# Selecting crystals that contain oxygen by their band gap

Calculations with PBE+D4 in the unnamed plane-wave code were used to find which of 14 crystals that contain oxygen has a band gap of 3.52 eV, within 0.20 eV. We calculated one candidate at a time.

The candidates and their known mean atomic mass are listed below.

| candidate | structure | mean atomic mass (u) |
|---|---|---|
| MgO2H2 | P-3m1 | 11.66 |
| SnO | rock salt | 67.35 |
| Ga2O3 | corundum | 37.49 |
| NiO | rock salt | 37.35 |
| LiGaO2 | R-3m | 27.17 |
| AgO | CsCl type | 61.93 |
| HfSiO4 | I4_1/amd | 45.10 |
| BeSO4 | I-4 | 17.51 |
| HfO2 | P4_2/nmc | 70.16 |
| ZnO | wurtzite | 40.69 |
| SiO2 | P4_12_12 | 20.03 |
| SrSnO3 | I4/mcm | 50.87 |
| Al2O3 | C2/m | 20.39 |
| CaO | rock salt | 28.04 |

In earlier results for crystals that contain oxygen, crystals whose mean atomic mass is higher mostly have a smaller band gap. We rely on this trend when selecting candidates. The first calculation, for MgO2H2, gave 4.40 eV. To lower the result, the next candidate needed a higher mean atomic mass. SiO2, with 20.03 u, gave 5.66 eV. With SiO2, the result moved away from the target. This shows that the mean atomic mass is not the whole story. With the result above the target, we turned to Ga2O3, whose mean atomic mass of 37.49 u is higher. It yielded 2.67 eV. Drawing a straight line through the last two results gives a mean atomic mass of about 32.53 u for the target. We chose CaO, at 28.04 u, and obtained 3.65 eV. It is therefore the crystal that was looked for. The search required four runs.